Finding the biaxial strain in its plane that gives Ge4Te2SeS (single layer) a chosen ionisation energy

For Ge4Te2SeS (single layer), an ionisation energy of 4.57 eV is targeted, with a tolerance of 0.02 eV. The biaxial strain in its plane is varied, and each setting is calculated with LDA in GPAW. Each calculation must use one of the settings 0, +1, +2 and +3 %. Settings outside this list are not available.

The initial setting is 0 %. It gives 4.32 eV.

The first run was made at an extreme setting. Its result was too low. This left only the settings on one side as candidates. The next choice was +2 %, which gave 4.57 eV. The result meets the target of 4.57 eV within the tolerance. No further run is needed, and the search ends after two runs.